We want to find, among 11 crystals of space group P2/m that contain sulfur, one with a lattice parameter b of 3.851 Å give or take 0.030 Å. Each candidate is calculated in turn using CP2K with optB88-vdW.

The following table gives the mean atomic mass of each candidate, known before the search starts.

```
candidate	mean atomic mass (u)
ZrWS4	67.2
TaReW2S8	82.6
HfSeS	96.5
TaSnS4	71.3
SnSeS	76.6
GeSeS	61.2
ZnHgPb6S8	110.4
HfSnS4	70.9
HfPtS4	83.6
Ge4Te2SeS	82.1
ZrHfTi2S8	51.8
```

In earlier results for crystals of space group P2/m that contain sulfur, the lattice parameter b was mostly larger where the mean atomic mass was higher. We use that to pick the next candidate. Our first calculation is for Ge4Te2SeS, with a result of 4.144 Å. The result is above the target. Next is ZrWS4, whose mean atomic mass is lower at 67.2 u, and it comes out at 3.437 Å. A straight line through the last two results puts the target at a mean atomic mass of about 75.9 u. Of the candidates left, SnSeS comes nearest with 76.6 u, and it gives 3.840 Å. This crystal meets the target within the tolerance. The search took three runs in total.